Among 17 crystals of space group P-4m2, we seek one whose formation energy equals -3.10 eV/atom within 0.10 eV/atom. The formation energy is computed with MACE-MPA-0+D3(BJ) in MACE, for a single candidate per run. For each candidate, the volume per atom is known from previous calculations, as listed here.

```
candidate      volume per atom (Å³)
Zr2HfTiO8                     11.05
CdHgI4                        40.12
KTiCuN2                       15.64
Al2SbP                        24.01
YGaN2                         14.59
GaIn3As2P2                    25.73
LuNbO4                        11.06
MgZnSe2                       24.42
AlGa2As3                      22.84
Hf4SiGeSn2O16                 12.31
LaNbO4                        12.44
Al2Ga4Sb3P3                   24.02
Hf3TiS8                       19.32
In2CuAgS4                     22.68
InAgS2                        24.29
GaAlSb2                       28.80
ScNbO4                        10.63
```

For crystals of space group P-4m2, earlier results indicate that the formation energy is mostly higher when the volume per atom is larger. The next candidate is chosen with this in mind. The first calculation, for InAgS2, gives -0.47 eV/atom. That is too high, so a crystal with a smaller volume per atom is next: ScNbO4, with a volume per atom of 10.63 Å³. It gives -3.10 eV/atom. Hence this crystal is the one we set out to find, and the search ends.